# Search over biaxial strain in the (010) plane for the band gap of ZnGeN2 (Pna2_1)

Sought: the biaxial strain in the (010) plane that gives ZnGeN2 (Pna2_1) a band gap of 1.670 eV ± 0.020 eV. Method: PBE. Program: VASP. Calculations are available only at -2.4, -1.2, 0, +1.2 and +2.4 %.

The first run, at -2.4 %, gives 1.845 eV. Run 1 was placed at a boundary setting and returned a value above the target. All remaining candidates lie on one side of it. The next run, at -1.2 %, returned 1.767 eV. A straight line through the last two runs reaches the target at about +0.3 %. The nearest available setting is 0 %, which gives 1.677 eV. This satisfies the tolerance for the target value 1.670 eV, and the search ends after three runs.